Searching among crystals of space group Cm for a crystal with a given estimated Vickers hardness

Here I look among 13 crystals of space group Cm for one with an estimated Vickers hardness of 5.9 GPa within 0.4 GPa, calculating each candidate in turn with PET-OMat-S in UPET. I start from the bulk moduli found in earlier calculations, listed here for each candidate.

| candidate | bulk modulus (GPa) |
|---|---|
| Al3Ga3P2N4 | 133 |
| Ga5As2P3 | 68 |
| Si5Ge8Sn3 | 59 |
| Ga4SbAsP2 | 60 |
| AlIn6As5N2 | 61 |
| InB5P6 | 122 |
| Al2GaIn2Sb5 | 43 |
| AlIn4Sb5 | 40 |
| AlGa5As2P4 | 71 |
| AlGa5Sb4As2 | 48 |
| Al3Ga2InP6 | 75 |
| AlGa2In3N6 | 142 |
| AlIn2N3 | 139 |

Earlier results for crystals of space group Cm show that those with a higher bulk modulus mostly have a higher estimated Vickers hardness. I use this to choose the next candidate.

1. I start with Ga5As2P3, whose estimated Vickers hardness comes out as 6.7 GPa.
2. To bring the value down I need a lower bulk modulus, so I calculate Si5Ge8Sn3 (59 GPa) and find 6.0 GPa.

This is the crystal I was looking for, found after two runs.